To locate the pressure at which B6AsN5 (Cm) attains a density of 4.142 g/cm³ within 0.008 g/cm³, we performed r2SCAN calculations in VASP 6.6.1 at several settings. Only the settings 0, 4, 8 and 12 GPa are admissible in the runs, which means that the search proceeds over these values alone.

The first run, at 8 GPa, gives 4.191 g/cm³. As the current result is too high and pressure raises the density, the search continues on the side this indicates, with 4 GPa. That run gives 4.139 g/cm³. That is close enough to the target, so the search stops at this point, having taken two runs.